For LaZn2 (Imma), we search for the biaxial strain in the (001) plane that yields a volume per atom of 21.991 Å³, allowing a deviation of 0.010 Å³. Each trial is a calculation with r2SCAN in VASP 6.6.1. A run is possible at each of -0.8, 0, +0.8 and +1.6 %, and these are the only settings we can use.

The search opens with a run at 0 %, and the result is 22.066 Å³. The result up to this point is too high. It is known that stretching a crystal usually gives it more volume, so the setting has to be shifted accordingly, and with −0.8 % the calculation gives 21.991 Å³. Since this is within the tolerance, no further runs are needed, and the search ends after two runs.